**A search over crystals that contain aluminium for a set effective electron mass**

Exercise: which of 15 crystals that contain aluminium has an effective electron mass of 0.224 mₑ, within 0.020 mₑ? The effective electron mass is calculated with r2SCAN in VASP, one candidate at a time.

Start with what is known. Earlier calculations give the following minimum direct gaps for the candidates.

```
candidate       structure  minimum direct gap (eV)
Al3Ga3AsP5           P3m1                     1.84
InAlN2             Pna2_1                     2.07
Rb2KAlF6            Fm-3m                     7.63
Sc4AlN5              R-3m                     1.72
CsAlC2O6              R-3                     5.46
AlGa2Cu3O6           C2/m                     1.66
Al5BN6               P3m1                     4.69
Sc2AlInO6           P-6m2                     3.26
Ba4Y2ScAlSe10          Cm                     2.11
Al2In2BiAs3            Pm                     0.31
AlAgSeS        I2_12_12_1                     2.16
Sc2AlGaO6           P-6m2                     3.98
AlIn5P6                Cm                     1.39
ScAl2GaO6           P-3m1                     4.14
AlAgHg2S4           I-42m                     0.90
```

Among crystals that contain aluminium, a larger minimum direct gap mostly goes with a larger effective electron mass. This is known from earlier results, and it guides our choice.

For Sc2AlInO6, the first candidate, we get 0.598 mₑ.

Too high. We move to a smaller minimum direct gap and choose Al2In2BiAs3 (0.31 eV). This gives 0.036 mₑ.

A linear estimate from the last two results gives a minimum direct gap of about 1.30 eV. Among the crystals left, AlIn5P6 is nearest, at 1.39 eV. There we get 0.104 mₑ.

This is too low. So we pick a crystal with a larger minimum direct gap: AlAgSeS, with 2.16 eV. It gives 0.208 mₑ.

This crystal meets the target of 0.224 mₑ. We stop after four runs.